The effective electron mass of crystals that contain magnesium: looking for a target value

Which of 10 crystals that contain magnesium has an effective electron mass of 0.111 mₑ, within 0.020 mₑ? To find out, the effective electron mass was calculated for one candidate after another with PBE in SIESTA 5.4.2. The crystal structures had already been relaxed with PBEsol before these calculations were done. The following table shows the band gap of each candidate, which was obtained in earlier calculations.

| candidate | band gap (eV) |
|---|---|
| MgZr2PbO6 (Pmm2) | 2.817 |
| RbMg4ScAs4 (P2/m) | 0.432 |
| MgZn5O6 (P3m1) | 1.230 |
| MgCdSn2O6 (R3) | 1.722 |
| Mg2ZnCd4Se7 (R3m) | 1.128 |
| Mg5TeSe2S2 (I4mm) | 1.296 |
| MgIn2S4 (spinel) | 1.840 |
| MgSc4ZnO8 (F-43m) | 3.694 |
| Mg2ZrO4 (Imma) | 3.870 |
| MgCd3S4 (R3m) | 1.618 |

For crystals that contain magnesium, earlier results suggest that a larger band gap usually goes with a larger effective electron mass. This trend helped to decide which candidate to try next.

1. For the first candidate, Mg2ZrO4, the effective electron mass is 1.171 mₑ.
2. As this is too high, a crystal with a smaller band gap was needed, and Mg2ZnCd4Se7, at 1.128 eV, gives 0.112 mₑ.

As this falls within the tolerance, this crystal is the one sought, and no further crystals were examined.